A chosen maximum zone-centre phonon frequency without LO shift for Ba3ZnP2S (P4/mmm), reached by varying the pressure

The target for Ba3ZnP2S (P4/mmm) is a maximum zone-centre phonon frequency without LO shift of 416.8 cm⁻¹, within 0.7 cm⁻¹. The setting to find is the pressure, and PBE calculations in GPAW are used for it. Calculations can be done at 0, 0.5, 1 and 1.5 GPa and at no other setting.

At 0 GPa, the result is 402.8 cm⁻¹. We started at the end of the range, and the result came out too low. That leaves settings on one side only. Next is 1 GPa, which gives 412.4 cm⁻¹. Drawing a straight line through the last two results gives roughly 1.46 GPa. The nearest setting we can use is 1.5 GPa, and it gives 416.8 cm⁻¹. The search ends at 1.5 GPa, where 416.8 cm⁻¹ is close enough to 416.8 cm⁻¹.